**Setting pressure to reach a chosen band gap in SiC (wurtzite)**

The aim is to find the pressure at which SiC (wurtzite) attains a band gap of 2.597 eV (tolerance 0.004 eV). Calculations with SCAN in VASP 6.6.1 are used to answer this. The admissible settings are limited to 0, 5, 10 and 20 GPa.

A first calculation is made at 0 GPa, with the result 2.630 eV.

An extreme setting was used for the first run, and the resulting value exceeded the target. The remaining settings all lie on one side of it. Of these, 10 GPa came next and gave 2.569 eV.

A straight line through the last two runs reaches the target at about 5.4 GPa. The nearest available setting, 5 GPa, gives 2.598 eV.

With this result inside the tolerance, the search stops.